### Looking through crystals that contain cobalt for a set value of Debye temperature

The question: which of 13 crystals that contain cobalt has a Debye temperature of 503.2 K, within 10.0 K? We calculate the Debye temperature with PET-OMat-S in UPET, one candidate at a time. The table lists the volume per atom of each candidate, as known from earlier calculations.

| candidate | structure | volume per atom (Å³) |
|---|---|---|
| CoCuSe2 | P3m1 | 20.09 |
| CoRhMo6 | Pm-3 | 14.94 |
| CoCu2SnTe4 | C2 | 28.22 |
| MnCo3 | R-3m | 11.43 |
| ScCo2 | cubic Laves | 13.61 |
| AlInCo4B4 | Cmmm | 9.73 |
| CoNi3B4 | Pm | 7.96 |
| Co2NiRuSi8 | P2/m | 13.61 |
| TiMnCo4Sn2 | P4/mmm | 13.81 |
| Fe2CoNi | P2/m | 11.34 |
| GdCo3Ni2 | P6/mmm | 13.80 |
| AlCoRu | Cmcm | 13.02 |
| CoNi3 | I4/mmm | 10.77 |

Earlier results give a guide for crystals that contain cobalt: when the volume per atom is larger, the Debye temperature is mostly lower.

Our first calculation, for TiMnCo4Sn2, gives 410.6 K. Below the target, so we choose AlInCo4B4, whose volume per atom of 9.73 Å³ is smaller, and obtain 496.3 K. This crystal meets the target, and we stop after two runs.